# Screening crystals that contain germanium for a crystal with a given minimum direct gap

The task is to find, among 9 crystals that contain germanium, one whose minimum direct gap is 1.000 eV, within 0.080 eV. Candidates are calculated one after another with PBEsol+D3(BJ) in GPAW. The crystal structures had been relaxed with r2SCAN+D3(BJ) before these calculations. Here are the candidates with their known mean atomic masses:

| candidate | mean atomic mass (u) |
|---|---|
| GeSn2Se5S (Cm) | 82 |
| ZnGeCl6 (C2) | 44 |
| Ge3Sb2O9 (P6_3/m) | 43 |
| In2Ge4O11 (P-1) | 41 |
| GeSnO3 (C2/m) | 48 |
| Ga2Ge4O11 (P-1) | 36 |
| GeAsSe (Pnna) | 76 |
| GeSnBi4Se8 (Cm) | 119 |
| Al2Ge4O11 (P-1) | 31 |

For crystals that contain germanium, earlier results show that the minimum direct gap is mostly smaller where the mean atomic mass is higher. We let this guide the search.

The first candidate is GeSn2Se5S, with a minimum direct gap of 0.520 eV. The result is below the target, which points to a crystal with a lower mean atomic mass. For GeSnO3, with a mean atomic mass of 48 u, the value obtained is 1.053 eV. This is the crystal we were looking for, so the search ends here.